Among 12 crystals that contain tellurium, we searched for one with a density of 6.321 g/cm³, within 0.070 g/cm³, calculating one candidate at a time with VASP 6.6.1 at the N12 level.

The previously known mean atomic masses of the candidates are collected in the following table.

```
candidate    structure  mean atomic mass (u)
ZnTe          wurtzite                  96.5
Ag2HgSnTe3S         Cc                 118.7
In3AgP2Te2       P-4m2                  96.2
AlAuTe2          I-42d                 119.8
NaIn3P2Te2       P-4m2                  85.6
CdAg2SnTe3S         Cc                 107.7
In3AuP2Te2       P-4m2                 107.3
BeTe         NiAs type                  68.3
Bi3As5Te6           Pm                 126.2
TiCdCu2Te4       I-42m                  99.7
BaPdTe          I4_1md                 123.8
CdCu2PbTe4       I-42m                 119.6
```

Among crystals that contain tellurium, a higher mean atomic mass has mostly gone with a higher density in earlier results, and the choice of candidates is guided by this.

1. A first calculation for Bi3As5Te6 gives 7.162 g/cm³.
2. As the result is too high, In3AuP2Te2 was taken next because of its lower mean atomic mass, 107.3 u, and it gives 6.200 g/cm³.
3. On a linear estimate from the two most recent results, the target corresponds to a mean atomic mass near 109.7 u. The closest remaining candidate is CdAg2SnTe3S, at 107.7 u. Its result is 5.808 g/cm³.
4. The value for CdAg2SnTe3S departs further from the target, against the expected trend, so the mean atomic mass is evidently not the only factor. Since the result falls short of the target, we moved to a higher mean atomic mass and calculated AlAuTe2 (119.8 u), obtaining 6.743 g/cm³.
5. On a linear estimate, the target should be met at a mean atomic mass near 114.3 u. Ag2HgSnTe3S, with a mean atomic mass of 118.7 u, is the nearest of the remaining crystals and gives 6.359 g/cm³.

The search therefore ends with this crystal, which is the one that was sought.